The question here is which of 17 crystals that contain germanium has a minimum direct gap of 0.810 eV, within 0.100 eV. The minimum direct gap was calculated with PBE+D3 in VASP 6.6.1, for one candidate at a time. Before these calculations, the structures were relaxed with a different method, PBE. Before the search, the mean atomic mass of each candidate was already available. It is listed below.

| candidate | structure | mean atomic mass (u) |
|---|---|---|
| Si2GeN4 | P2_1/m | 26.40 |
| Ge2Se3S | C2 | 69.04 |
| SiGeO4 | P2_1/c | 27.45 |
| MgGe2PbN4 | Cm | 54.10 |
| SiGeO4 | Fmmm | 27.45 |
| GeSnO4 | Cmmm | 42.56 |
| Mg2GeSnO6 | R3 | 33.59 |
| CaGaGeH | P3m1 | 45.86 |
| Ge3N4 | Fd-3m | 39.13 |
| SrGeO3 | R32 | 41.65 |
| SiGeO4 | C2 | 27.45 |
| SiGeN2O | Cm | 28.95 |
| Cd2GeSnO6 | R3 | 51.22 |
| PbGeO3 | R32 | 65.57 |
| GeSnO4 | P2_1/c | 42.56 |
| In2Ge2O7 | C2/m | 44.26 |
| Zn2GeSnO6 | R3 | 41.81 |

For crystals that contain germanium, earlier results indicate that the minimum direct gap is mostly smaller where the mean atomic mass is higher. The choice of candidates follows this trend.

1. Starting with Zn2GeSnO6, we obtain a minimum direct gap of 1.205 eV.
2. This is too high, so the next candidate should have a higher mean atomic mass. We chose CaGaGeH, with a mean atomic mass of 45.86 u, which gives 0.764 eV.

This crystal therefore meets the requirement, and no further candidates need to be calculated.